The question here is simple: which strain along [0001] under uniaxial stress gives NbC (WC type) a uniaxial stress of -5.52 GPa, to within 1.00 GPa? We answer it step by step with PBEsol calculations in VASP 6.6.1. Runs are possible at -1.6, -0.8, +0.8 and +1.6 %, and at no other settings in between or beyond these.

A first run at +1.6 % returns 10.18 GPa. At the moment the value is too high. It helps to recall that more stretching needs more tensile stress. Following this, we choose -0.8 %, and the result is -5.36 GPa. This is within the tolerance, so the search ends here.